The search determines the pressure at which the mean nearest-neighbour distance of AlH3 (R-3c) reaches 1.7025 Å to within 0.0030 Å, using PBEsol calculations in VASP 6.6.1. The computed data cover only the settings 0, 5, 10, 15 and 20 GPa.

The search starts at 10 GPa, with 1.6888 Å. With the current value too low, the search moves to 5 GPa, because pressure usually brings the atoms closer together. This setting gives 1.7046 Å. This is within the tolerance of the target, and the search ends.